## Matching a wanted minimum direct gap among crystals that contain cadmium

Which of 12 crystals that contain cadmium has a minimum direct gap of 1.48 eV, within 0.08 eV? We calculate the minimum direct gap for one candidate at a time, with LAK in VASP. All calculations use structures relaxed with r2SCAN. The mean atomic mass is available for all candidates:

```
candidate   structure  mean atomic mass (u)
CdS          wurtzite                    72
MgCd2S3        P6_3mc                    58
ZnCdTe2           R3m                   108
CdSeO4         Pmn2_1                    43
Zn3CdO4            Cm                    47
CdSb             Pbca                   117
CdCu2SnSe4      I-42m                    84
Cd3SeS2         P-3m1                    80
Zn2CdS3        Cmc2_1                    57
Cd6TeS5            C2                    80
Zn2CdHg3S6       P3m1                    86
ZnCd7Se8         P3m1                    93
```

For crystals that contain cadmium, earlier results link a higher mean atomic mass mostly to a smaller minimum direct gap. The next candidate is chosen accordingly. The first calculation, for CdSb, gives 0.72 eV. The value falls short, so we choose a lower mean atomic mass. ZnCd7Se8, with 93 u, gives 1.45 eV. This is the crystal that was looked for, and the search ends.